## Determination of the share of Nb replaced by W at which Nb (bcc) attains a specified mean nearest-neighbour distance

For Nb (bcc), the share of Nb replaced by W is to be found at which the mean nearest-neighbour distance equals 2.754 Å within 0.005 Å. Runs are made with PBEsol in the unnamed plane-wave code. The available settings are restricted to 0, 12.5, 62.5, 75 and 100 %.

Starting at 62.5 %, the calculation yields 2.765 Å.

The value is above the target, and the direction of change is not yet known, so 12.5 % is tried next. It gives 2.816 Å.

From a straight line through the two latest points, the target is expected at about 73 %. A run at 75 %, the nearest possible setting, gives 2.753 Å.

The tolerance is met, and no further runs are needed. In all, three runs were made.